### Biaxial strain in the (001) plane needed to reach a target density in Ba4ZrHf3S2O10 (P4mm)

For Ba4ZrHf3S2O10 (P4mm), the question is which biaxial strain in the (001) plane gives a density of 6.959 g/cm³, within 0.010 g/cm³. Calculations with MACE-MPA-0, run in MACE 0.3.16, are used to answer it. The runs were limited to -1, 0, +1 and +2 %, and any answer has to be chosen from among these settings.

The search starts at 0 %, and the value there is 6.923 g/cm³. Because stretching a crystal usually lowers its density, a result that is too low tells us which side to search on. The next run uses -1 % and gives 6.987 g/cm³. Here the target falls in a gap. The results for the neighbouring settings -1 % and 0 % lie on either side of 6.959 g/cm³, and neither is within the tolerance. The nearest is -1 %, which gives 6.987 g/cm³. A linear estimate between the two places the target at roughly -0.6 %.